Which of these 11 crystals that contain indium has a longitudinal speed of sound of 6.76 km/s, within 0.10 km/s? We find out by calculating longitudinal speed of sound for one candidate after another with PBEsol in VASP.

Here is the volume per atom of each candidate, from earlier calculations:

| candidate | structure | volume per atom (Å³) |
|---|---|---|
| ScInCu2 | Heusler | 15.79 |
| InP | zinc blende | 25.40 |
| Sc2AlInO6 | R3 | 11.00 |
| AlGaIn2Sb4 | R3m | 31.76 |
| AlInCu2O4 | P-3m1 | 11.76 |
| InSe | Pnnm | 25.51 |
| AlInS2 | Pmn2_1 | 21.61 |
| Al2In2SbAs3 | Amm2 | 26.95 |
| ScAlIn2N4 | R3m | 11.17 |
| YGaIn2N4 | Pm | 14.87 |
| ScAl2In3N6 | P31m | 13.48 |

In crystals that contain indium, the trend from earlier results is that the longitudinal speed of sound is mostly lower where the volume per atom is larger. We'll let that guide the choice. Starting with ScInCu2, the result is 4.88 km/s. Too low. Next is Sc2AlInO6, whose volume per atom is smaller at 11.00 Å³, and it gives 7.79 km/s. Fitting a straight line through the last two results, we'd want a volume per atom of roughly 12.70 Å³. ScAl2In3N6 comes closest among the rest at 13.48 Å³. It gives 6.70 km/s. So the search stops here: this crystal is the one, found after three runs.